Using PBEsol in VASP, we calculate the band gap of 9 crystals that contain yttrium one by one until a value of 1.2 eV, within 0.1 eV, is found. Values of the mean nearest-neighbour distance are already available for all candidates from earlier calculations and are summarized in the following table.

| candidate | mean nearest-neighbour distance (Å) |
|---|---|
| Y3Ga2N5 (C2/m) | 2.0978 |
| YScTa2Ga4As4 (C222) | 2.6856 |
| Y2H2C (I-4m2) | 2.1922 |
| LiYAuP2 (Pmmm) | 2.5272 |
| CsYSn2O6 (I-42m) | 2.1905 |
| YSc3Al2N6 (C2/m) | 2.1037 |
| YSc2AlN4 (Pmm2) | 2.1968 |
| YCu5 (P6/mmm) | 2.5353 |
| YScO3 (C2/m) | 2.0856 |

Among crystals that contain yttrium, a larger mean nearest-neighbour distance has mostly gone together with a smaller band gap in earlier results, and the choice of candidates is guided by this.

The first candidate is YSc3Al2N6, with a band gap of 0.4 eV. This is too low, so a crystal with a smaller mean nearest-neighbour distance comes next: YScO3, whose mean nearest-neighbour distance is 2.0856 Å. It gives 3.8 eV. The result lies above the target. Moving to a larger mean nearest-neighbour distance, we calculate Y3Ga2N5 (mean nearest-neighbour distance 2.0978 Å) and find 1.2 eV. This crystal is therefore the one that was sought, and the search ends after three runs.